The question now is at which thickness of a film with (110) faces the band gap of ZnSe (zinc blende) reaches 1.62 eV, to within 0.02 eV. I answer it with rev-vdW-DF2 calculations in VASP 6.6.1. These values rest on structures that had already been relaxed, using PBEsol rather than the present method. My calculations are limited to the following settings: 6, 10, 13.9 and 17.9 Å.

My first calculation is at 6 Å. It gives 1.86 eV. My first run used a setting at one end of the range, and the value came out too high. That leaves settings on one side only, so I try 13.9 Å next, which gives 1.61 eV. This is near enough to 1.62 eV, and the search is finished.